This part of the data set looks for a crystal among 9 crystals of space group Pmm2 whose minimum direct gap is 1.53 eV, to within 0.10 eV. Candidates are calculated one after the other with TASK in GPAW. The calculations start from crystal structures that had previously been relaxed with PBEsol.

For every candidate, the mean atomic mass is known in advance and is listed in the following table.

```
candidate    mean atomic mass (u)
CdHgTeSe                    129.9
ZnHgTeSe                    118.1
Ba3SrSn4O12                  58.3
Sr2ZrTiO6                    41.0
BaSrHfTiO6                   54.7
SrCdAsBr                     88.7
AlGaAsP                      50.7
Ba3CdSn4O12                  59.6
MgHgTeSe                    107.9
```

Since earlier results for crystals of space group Pmm2 show that those with a higher mean atomic mass mostly have a smaller minimum direct gap, the mean atomic mass served as a guide in choosing the next candidate. Calculating BaSrHfTiO6 first yields a minimum direct gap of 3.57 eV. Since the value lies above the target, the search moves to a higher mean atomic mass and takes ZnHgTeSe (118.1 u), which yields 0.84 eV. From a straight line through the previous two points, the target should correspond to a mean atomic mass of about 102.1 u. The candidate nearest to this is MgHgTeSe, with 107.9 u, which gives 1.56 eV. This crystal is therefore the one the search was looking for, found after three runs.